The aim was to find the strain along a shortest lattice vector under uniaxial stress at which the ionisation energy of HfSeS (single layer) came to 5.798 eV, within 0.010 eV. The runs used PBE in VASP 6.6.1. The calculations started from structures that had already been relaxed with LDA. Only a fixed set of settings was available for the simulations: -1.6, -0.8, 0, +0.8 and +1.6 %.

The search began at 0 %, which gave 5.670 eV.

That was too low, and a single run could not show which way to go, so a second run followed at -0.8 %. It gave 5.604 eV.

According to a linear estimate from the last two points, the target lay at about +1.55 %. The run at +1.6 %, the nearest setting, gave 5.794 eV.

That settled it. The result lay within the tolerance, and three runs had been enough.